### Finding the share of Al replaced by Ga that gives Al4PN3 (Pm) the wanted band gap

At what share of Al replaced by Ga does Al4PN3 (Pm) reach a band gap of 0.81 eV, within 0.04 eV? To find out, I run calculations with mBJ in VASP. Before these calculations, all structures were relaxed with r2SCAN. For reference, the settings that can be run are 0, 25, 50, 75 and 100 %. Values in between cannot be computed directly.

Starting at 50 %, the calculation gives 1.04 eV. This is above the target. To see how the value responds, I run at 0 % as well and get 1.50 eV. A straight line through the last two runs reaches the target at about 75 %. The nearest available setting is 75 %, which gives 0.84 eV. This meets the target of 0.81 eV within the tolerance, which ends the search.